This search asks at which biaxial strain in the (001) plane VW (Cmmm) reaches a strain normal to the plane of -2.07 %, within 0.20 %. ABINIT 10.8.3 with PBEsol supplies the values. Only the settings -2, -1, +1 and +2 % are available for a run, and the search stays within them.

The search begins at -1 %, which gives 1.08 %.

The current result is too high. Since a crystal that is stretched in a plane usually gets thinner across it, the next run moves to +2 %, which gives -1.95 %. The run at +2 % gives -1.95 %, which meets the target of -2.07 %. The search takes two runs.